### Dependence of the Drude plasma energy of Ca2N (R-3m) on biaxial strain in the (0001) plane

For Ca2N (R-3m), the biaxial strain in the (0001) plane is adjusted until the calculated Drude plasma energy lies within 0.005 eV of 2.692 eV. All runs use PBEsol in the unnamed code. The set of permitted settings is restricted to -1.5, -0.75, 0, +0.75 and +1.5 %.

At −0.75 % the calculation yields 2.716 eV. The value is above the target. To find which way the setting must move, a second run is made at −1.5 %, which gives 2.743 eV. A straight line through the two most recent runs puts the target at roughly −0.08 %. The next run uses 0 %, the closest possible setting, and yields 2.690 eV. The deviation from 2.692 eV is within the tolerance. The search is complete after three runs.

A complete record of the runs, in the order carried out, is given below.

| strain (%) | Drude plasma energy (eV) |
|---|---|
| −0.75 | 2.716 |
| −1.5 | 2.743 |
| 0 | 2.690 |